Selecting from crystals of space group Cmmm by density

One at a time, 9 crystals of space group Cmmm are calculated with PBE in ABINIT 10.8.3 until one has a density of 5.07 g/cm³, within 0.10 g/cm³.

The candidates and their known mean atomic mass are as follows:

```
candidate  mean atomic mass (u)
GeSnO4                     42.6
BaSrHf2O6                  67.8
Ta2O5                      63.1
VAlO4                      23.7
VInO4                      38.3
SiGe3O8                    31.2
TaMo                      138.4
VGaO4                      30.8
Mg3ZnO4                    25.3
```

In earlier results for crystals of space group Cmmm, mean atomic mass and density mostly rise together, a higher mean atomic mass coming with a higher density. The next candidate is chosen accordingly. The search starts with SiGe3O8: 5.62 g/cm³. This is more than the target, which points toward a lower mean atomic mass. VAlO4, with 23.7 u, gives 4.13 g/cm³. A linear estimate from the last two results points to a mean atomic mass of about 28.4 u. The nearest remaining candidate is VGaO4, at 30.8 u, which gives 5.01 g/cm³. The search therefore ends here with the crystal sought.